At which share of Nb replaced by Ta does the density of Nb (bcc) reach 14.745 g/cm³, to within 0.400 g/cm³? Calculations with PET-MAD-S 1.6 in UPET answer this. Runs are possible only at 0, 25, 50, 75 and 100 %.

First run at 50 %: the result is 12.491 g/cm³. Too low. The direction is not yet known, so a second run is made at 100 %. It gives 16.576 g/cm³. A straight line through the two latest points meets the target at roughly 78 %. Next is 75 %, the nearest available, giving 14.514 g/cm³. That is within the tolerance, so the search ends here.